# Finding the biaxial strain in the (001) plane that gives KNbO3 (cubic perovskite) the wanted volume per atom

Here we search for the biaxial strain in the (001) plane that gives KNbO3 (cubic perovskite) a volume per atom of 12.99 Å³, within 0.02 Å³. Each run is a calculation with PBEsol in VASP 6.6.1. For this question, the runs are limited to 0, +0.75, +1.5 and +2.25 %. Other settings cannot be computed here.

At +0.75 %, the first calculation gives 12.82 Å³. Our result is too low, so we need to move the setting. We know that stretching a crystal usually gives it more volume. That points us to +1.5 %, which gives 12.98 Å³. We have hit the target of 12.99 Å³ closely enough, so no more runs are needed. In total the search took two runs.